**Finding the biaxial strain in the (001) plane that gives Cs2SnI6 (Fm-3m) a chosen density**

We want to know at which biaxial strain in the (001) plane the density of Cs2SnI6 (Fm-3m) reaches 5.07 g/cm³, within 0.01 g/cm³. We answer this with PBEsol calculations in VASP. Runs are available at -3, -2, -1 and 0 % and at no other settings.

Starting at 0 %, we get a result of 4.93 g/cm³.

The value obtained so far is too low. Since stretching a crystal usually lowers its density, the next run uses -1 %, which gives 4.97 g/cm³.

A straight line through the last two runs reaches the target at about -3.5 %. The nearest available setting is -3 %, which gives 5.07 g/cm³.

That is within the tolerance, and the search stops here, after three runs in total.